# Search over number of layers for a chosen electron affinity of ZrSe2 (CdI2 type)

This search looks for the number of layers at which the electron affinity of ZrSe2 (CdI2 type) equals 5.45 eV within 0.01 eV. Each run is a rev-vdW-DF2 calculation in Quantum ESPRESSO. Calculations can be run at 1, 2, 3 and 4 layers, but not at values in between or beyond these.

The first run, at 2 layers, gives 5.39 eV.
This is too low. To learn which way to move, I run a second point at 1 layer, which gives 5.31 eV.
Going the other way from the last step, I run at 3 layers and obtain 5.42 eV.
Moving the same way again, I run at 4 layers, since the last step did not go far enough. The result is 5.44 eV.
The value is within the tolerance, which completes the search in four runs.